# Determination of the biaxial strain in its plane at which TlI (single layer) attains a given minimum direct gap

Calculations with LDA (VWN) in FLEUR are used to determine the biaxial strain in its plane at which the minimum direct gap of TlI (single layer) equals 2.633 eV, within 0.010 eV. Prior to these calculations, each crystal structure was relaxed with r2SCAN+rVV10. Only a limited set of settings is available for the calculations, namely 0, +1.5, +3 and +6 %.

The search is begun at 0 %, where 2.583 eV is found. At the first setting, which lies at one end of those available, the value is too low. It follows that the next candidate is +1.5 %. This run gives 2.630 eV. The target of 2.633 eV is thus met within the tolerance, and the search is complete after two runs.